From 12 crystals with the cubic perovskite structure, find one with a Debye temperature of 542.2 K, to within 20.0 K. Candidates are calculated singly with SevenNet-0 in SevenNet 0.13.0. From earlier calculations, the candidates have the mean nearest-neighbour distances shown in the table.

```
candidate,mean nearest-neighbour distance (Å)
RuPbO3,2.17
SrTiO3,2.14
KPdF3,2.34
YAlO3,2.01
ScInO3,2.21
KMgF3,2.20
RbMnH3,2.16
CsGaCl3,2.83
BaInH3,2.33
AlInO3,2.01
CaSnO3,2.20
SrZrO3,2.27
```

Among crystals with the cubic perovskite structure, a larger mean nearest-neighbour distance has mostly gone with a lower Debye temperature in earlier results, so the search uses this as a guide. The first candidate is YAlO3, with a Debye temperature of 699.4 K. Above the target: a larger mean nearest-neighbour distance is needed, and KMgF3, at 2.20 Å, gives 528.5 K. Since this result meets the target within the tolerance, this crystal is the answer.